Calculations with PBE in VASP were run on one candidate at a time to find which of 13 crystals that contain lanthanum had a volume per atom of 23.9 Å³, within 0.6 Å³. Each candidate is listed below with its mean atomic mass, which was known before the search.

```
candidate         mean atomic mass (u)
La6N (P-3m1)                     121.1
La3Be4 (P-43m)                    64.7
LaTlCl4 (R-3m)                    80.8
LaSc3S (Pm-3m)                    61.2
LaAgS2 (R-3m)                     77.7
La3AlN4 (Pm)                      62.5
LaY4F (P4/mmm)                    85.6
La2O3 (Pm-3m)                     65.2
La2O3 (P4mm)                      65.2
La3N (P6_3/mmc)                  107.7
LaYN2 (P4/nmm)                    64.0
LaAu (rock salt)                 167.9
La3O2 (I4/mmm)                    89.7
```

Candidates were picked using a trend seen in earlier results for crystals that contain lanthanum, where those with a higher mean atomic mass mostly showed a larger volume per atom.

The first calculation, for LaTlCl4, gave 31.8 Å³. Since the last result exceeded the target, La3AlN4 was tried next, as its mean atomic mass of 62.5 u was lower. It gave 18.8 Å³. To bring the value up toward the target, LaAgS2 was taken next for its higher mean atomic mass of 77.7 u. The result was 23.4 Å³. This crystal was accepted as the one sought, which ended the search.